Using AM05 in SIESTA 5.4.2, we calculate the density of 10 crystals that contain scandium one at a time until one reaches 6.12 g/cm³, within 0.20 g/cm³.

What we know beforehand is the mean atomic mass of every candidate, listed here:

| candidate | mean atomic mass (u) |
|---|---|
| Sc2Tl (P6_3/mmc) | 98 |
| YScAlN3 (P3m1) | 34 |
| Sc2GaInS6 (P-3m1) | 47 |
| Sc2Si2O7 (C2/m) | 23 |
| ScInN2 (R-3m) | 47 |
| Sc2CuAu (P4/mmm) | 88 |
| ScHfRu2 (P4/mmm) | 106 |
| ScGaIn4N6 (P3) | 55 |
| YSc2Cu3O6 (C2/m) | 39 |
| Sc4CuAu3 (Im-3m) | 104 |

Within crystals that contain scandium, those with a higher mean atomic mass have in earlier results mostly shown a higher density, so the mean atomic mass serves as a guide when choosing among the candidates.

For the first candidate, Sc2Si2O7, the calculation gives 3.39 g/cm³. The result is too low, so we pick ScGaIn4N6, which has a higher mean atomic mass of 55 u. Its calculation gives 6.16 g/cm³. This crystal satisfies the target of 6.12 g/cm³, which ends the search.